**Ba3Ti2SnO9 (P4/mmm): adjusting strain along [001] under uniaxial stress to reach a prescribed volume per atom**

The aim is to find the strain along [001] under uniaxial stress at which the volume per atom of Ba3Ti2SnO9 (P4/mmm) reaches 13.547 Å³, within 0.010 Å³. This is determined by a series of PET-OMat-S calculations in UPET. Calculations are available only at the following settings: -1.6, -0.8, 0, +0.8 and +1.6 %.

At 0 %, the initial calculation yields 13.651 Å³. The result up to this point is too high. Given that stretching a crystal usually gives it more volume, the setting -1.6 % is examined next. It gives 13.551 Å³. The result lies within the tolerance, so the search is concluded.